# Finding a crystal of a chosen effective electron mass among crystals that contain arsenic

Sought: which of 11 crystals that contain arsenic has an effective electron mass of 0.401 mₑ, within 0.010 mₑ. The effective electron mass is calculated with PBEsol in GPAW 26.7.0, one candidate at a time.

The candidates and their band gap, taken from earlier calculations:

| candidate | band gap (eV) |
|---|---|
| Al6SbAs5 (Cm) | 0.984 |
| Al2Ga2SbAs3 (Amm2) | 0.338 |
| Al2Ga2BiAs3 (Fmm2) | 0.308 |
| Al2AsPO8 (I-4) | 4.684 |
| Al4In2AsP5 (P3m1) | 1.297 |
| Al6SbAs5 (P3m1) | 0.508 |
| AlGa8InAs10 (P-4) | 0.440 |
| Mg4As2S (P-6m2) | 0.552 |
| Al3In3As5P (Cm) | 0.720 |
| AlInAs2 (Pmn2_1) | 0.594 |
| Ga5InAs3P3 (Pm) | 0.642 |

Previous results for crystals that contain arsenic indicate that a larger band gap mostly comes with a larger effective electron mass. Candidates were chosen with this in mind.

The search starts with Al2Ga2BiAs3, for which an effective electron mass of 0.028 mₑ is obtained.

The value lies below the target. A larger band gap is therefore sought, and Al4In2AsP5, at 1.297 eV, gives 0.399 mₑ.

This crystal is the one sought, and the search ends.